Problem: find the share of As replaced by Sb for which the calculated volume per atom of In4As3P (P-43m) lies within 0.30 Å³ of 31.60 Å³. Method: PET-OMat-S+D3(BJ), in UPET. Only the following settings are available for runs: 0, 33.3, 66.7 and 100 %.

We begin at 33.3 % and obtain 29.37 Å³. This is too low, and one run cannot tell us which way to go. A second run at 0 % gives 27.82 Å³.

The linear estimate from the last two runs is about 81 %. The nearest setting we can use is 66.7 %, and it yields 30.94 Å³. The change was in the right direction but too small. Going further, to 100 %, we find 32.56 Å³. We are left with two neighbouring settings, 66.7 % and 100 %, whose results bracket the target of 31.60 Å³ without either falling within the tolerance. The closer result belongs to 66.7 %: 30.94 Å³. A straight line through both results meets the target at about 80 %.